# Search over pressure for a target net spin moment per atom of Mn2AlB2 (Cmmm)

At which pressure does the net spin moment per atom of Mn2AlB2 (Cmmm) come to 0.10 μB, to within 0.01 μB? Calculations with PBEsol in FLEUR are used to find out. Permitted settings for the runs: 0, 2.5, 5 and 7.5 GPa.

A first calculation at 7.5 GPa yields 0.00 μB. Because the first run was made at an end setting and gave a value below the target, the search can continue on one side only. The next run uses 5 GPa and gives 0.05 μB.

A linear estimate from the last two points puts the target near 2.5 GPa. The run at 2.5 GPa, the closest available setting, gives 0.08 μB. The linear estimate is 0.8 GPa. The next run is therefore at 0 GPa, and it gives 0.10 μB. The result is within the tolerance, so no further runs are needed. Total: four runs.